Strain along [001] under uniaxial stress required for a target density in Ba3HfTi2O9 (Amm2)

The aim is to find the strain along [001] under uniaxial stress at which Ba3HfTi2O9 (Amm2) has a density of 6.686 g/cm³, to within 0.010 g/cm³. Calculations were performed with SevenNet-l3i5+D3(BJ) using SevenNet. The search is restricted to the computed settings, namely -2.4, -1.2, 0, +1.2 and +2.4 %.

Starting at +1.2 %, the value obtained is 6.634 g/cm³. As stretching a crystal usually lowers its density, and the value obtained so far was too low, the search continued with 0 %. The result was 6.685 g/cm³. This value lies within the tolerance of the target, and the search stops after two runs.